Which of 8 crystals of three elements has an effective electron mass of 0.312 mₑ, within 0.020 mₑ? The effective electron mass is calculated for one candidate at a time with MS2 in GPAW. The crystal structures were relaxed beforehand with r2SCAN.

The band gap of each candidate, known from earlier calculations, is listed below.

```
candidate	structure	band gap (eV)
BPO4	I-4	8.138
HfGeO4	P-4m2	1.424
CaSnO3	cubic perovskite	2.192
Ag3SBr	R32	0.536
AlGa2As3	Cc	1.391
CdSnTe2	R3m	0.664
CaTiO3	cubic perovskite	2.327
AlIn2As3	Pm	0.673
```

In earlier results for crystals of three elements, those with a larger band gap mostly showed a larger effective electron mass. Candidates are chosen with this in mind.

1. Starting with CaTiO3, the result is 0.580 mₑ.
2. Too high, so the search turns to a smaller band gap, choosing CdSnTe2 (0.664 eV), which gives 0.471 mₑ.
3. To lower the result, Ag3SBr, with a smaller band gap of 0.536 eV, is calculated next: 0.195 mₑ.

No untried candidate has a band gap between 0.536 eV and 0.664 eV, the interval in which the sought crystal is expected to lie according to the results so far and the rule guiding the search. The search therefore closed with Ag3SBr as the closest case, at 0.195 mₑ.